**Search over biaxial strain in the (001) plane for a chosen volume per atom of MgZnO2 (Cm)**

Using PBEsol in VASP 6.6.1, I search for the biaxial strain in the (001) plane that gives MgZnO2 (Cm) a volume per atom of 12.017 Å³, with a tolerance of 0.030 Å³. The available settings are -3, -1.5, 0, +1.5 and +3 %. I cannot run the calculation at any other value.

The run at 0 % comes first and gives 11.851 Å³. The value so far is too low. Since stretching a crystal usually gives it more volume, I moved to +3 %, which gave 12.147 Å³. A straight line through the last two runs reaches the target at about +1.7 %. The nearest available setting is +1.5 %, which gives 12.007 Å³. With that, the target is met and no further runs are needed.